Goal: find the pressure at which CsPbBr2Cl (P4/mmm) has a minimum direct gap of 1.66 eV, within 0.02 eV. We use PBE calculations in Quantum ESPRESSO 7.5. Values are available at 0, 0.5, 1, 1.5 and 2 GPa. Other settings have no entries.

The search begins at 0 GPa, with a result of 1.83 eV. The first result, from an end setting, was too high. Settings on one side are all that is left. We try 1 GPa next. The result is 1.66 eV. This is close enough to 1.66 eV. The search is complete.